Calculations with PET-OMat-S, run in UPET 0.3.1, are used to find the share of In replaced by Al that brings the lattice parameter a of In2CoNi (P4/mmm) to 3.013 Å, allowing 0.010 Å either way. Only certain settings are open to the calculations here, namely 0, 25, 50, 75 and 100 %.

The opening run is made at 100 % and returns 2.857 Å. The search began at an extreme setting, and the result came out too low. That leaves settings on one side only. Trying 75 % next gives 2.875 Å. Since the last step helped but did not reach the target, the following run is further along, at 25 %, with a result of 3.063 Å. If the last two results are joined by a straight line, the target lies at about 38 %. The nearest setting available, 50 %, gives 3.015 Å. This falls within the tolerance of the target, and the search ends after four runs.